Using UPET with PET-OMat-S, candidates among 8 cadmium-doped crystals that contain nickel are calculated one by one until one has a substitution energy of 1.385 eV, within 0.060 eV. From previous calculations, the distance to the site's neighbours of each candidate is listed below.

```
candidate  crystal structure                      defect  mean distance to neighbours (Å)
AlNi7                  Fm-3m  Cd-doped, cell of 32 atoms                            2.576
NiPd5                  P-3m1  Cd-doped, cell of 24 atoms                            2.811
InNi3Bi                P-6m2  Cd-doped, cell of 30 atoms                            2.784
Al5Ni3                  C2/m  Cd-doped, cell of 32 atoms                            2.749
Zn2NiPd                 Pmmm  Cd-doped, cell of 32 atoms                            2.767
LaMgNi4                F-43m  Cd-doped, cell of 24 atoms                            3.004
Al2NiAgRu               I4mm  Cd-doped, cell of 25 atoms                            2.913
FeNi3             Cu3Au type  Cd-doped, cell of 32 atoms                            2.602
```

Earlier results for cadmium-doped crystals that contain nickel show that those with a larger distance to the site's neighbours mostly have a lower substitution energy. This guides the choice.

Beginning with Cd-doped LaMgNi4 gives 0.286 eV.

To bring the value up, Cd-doped NiPd5 is chosen (distance to the site's neighbours 2.811 Å, smaller). Result: -0.932 eV.

For Cd-doped NiPd5 the value went the wrong way. The distance to the site's neighbours alone does not decide the outcome. To bring the value up, Cd-doped AlNi7 is chosen (distance to the site's neighbours 2.576 Å, smaller). Result: 2.428 eV.

A straight line through the last two results puts the target at a distance to the site's neighbours of about 2.649 Å. Nearest among those left is Cd-doped FeNi3 (2.602 Å), which gives 1.378 eV.

Match found. The search ends with this crystal.